It was to be found at which biaxial strain in the (0001) plane the transverse speed of sound of Al2GaN3 (P3m1) comes to 5.05 km/s, within 0.01 km/s. For this, calculations were run with PBEsol in Quantum ESPRESSO. The answer has to be looked for among -3, -2, -1 and 0 %, since runs are possible at these settings only.

First, a run at 0 % was made, giving 5.17 km/s. Since the first run already used an extreme setting and its value came out too high, the search could only continue in one direction. The next run was made at −1 %, which gave 5.14 km/s.

The direction was right but the step too short, so the search went on to −2 %, which gave 5.10 km/s. From a straight line through the last two runs, the target is expected at about −3.2 %. The closest available setting is −3 %, and it gave 5.05 km/s. The tolerance is met by this value, so the search was concluded.